The task is to find the pressure at which ZrNbSi2 (Pmmm) has a Fermi velocity of 5.272 ×10⁵ m/s, within 0.003 ×10⁵ m/s. The calculations use PBE in CP2K 2026.2. Runs are possible only at 0, 2.5, 5, 7.5 and 10 GPa.

The search starts at 7.5 GPa. The result is 5.308 ×10⁵ m/s. This is too high. One run does not show which way to go, so a second run follows at 10 GPa. It gives 5.341 ×10⁵ m/s.

A linear estimate from the last two runs puts the target at about 4.8 GPa. The closest setting on offer is 5 GPa. It gives 5.281 ×10⁵ m/s. That moved toward the target but stopped short. A run further on, at 2.5 GPa, gives 5.265 ×10⁵ m/s. The search ends without a match. Between the neighbouring settings 2.5 GPa and 5 GPa, the results bracket 5.272 ×10⁵ m/s. Neither is close enough. The best is 2.5 GPa, with 5.265 ×10⁵ m/s. A straight line puts the target at about 3.6 GPa.